For Ba2ZrTiO6 (P4/mmm), the pressure is to be found at which the density comes to 6.307 g/cm³, with a tolerance of 0.010 g/cm³. The runs are done with rigid-ion Morse in LAMMPS. Runs can be performed at the following settings only: 0, 2, 4, 6 and 8 GPa.

The first run is made at 0 GPa, and 6.111 g/cm³ is obtained. It is known that pressure raises the density. With the current value too low, the search was therefore moved to 4 GPa, which gave 6.247 g/cm³.

The last two runs are joined by a straight line, which meets the target at about 5.8 GPa. The nearest setting, 6 GPa, gives 6.311 g/cm³. The result lies close enough to the target, and no further runs are needed. In total, three runs were made.